This search looks among 13 crystals of space group I-4m2 for one with a maximum zone-centre phonon frequency without LO shift of 760.3 cm⁻¹, within 20.0 cm⁻¹. Candidates are calculated one by one with PET-MAD-S 1.6 in UPET.

For each candidate, earlier calculations provide the mean nearest-neighbour distance. These values are given in the table.

```
candidate   mean nearest-neighbour distance (Å)
AlGa2P3                                   2.363
Al2InN3                                   1.948
HfTiO4                                    1.982
GaSnSbS4                                  2.583
Zn3Te2Se                                  2.564
AlIn2Sb2N                                 2.454
GeAs2Te2S2                                2.692
TiSiN                                     1.933
TiSi4C5                                   1.901
Sc2SnTe2S2                                2.701
Si5Ge2C3                                  2.015
Si2Sn                                     2.494
ScGeSbS4                                  2.614
```

Earlier results for crystals of space group I-4m2 show a trend. Those with a larger mean nearest-neighbour distance mostly have a lower maximum zone-centre phonon frequency without LO shift. We use this to guide the choice.

AlGa2P3 is the first candidate. It gives 442.1 cm⁻¹. The value falls short of the target. Al2InN3, whose mean nearest-neighbour distance is smaller at 1.948 Å, is calculated next. It gives 752.9 cm⁻¹. The result is close enough to the target of 760.3 cm⁻¹. This crystal is the answer, found after two runs.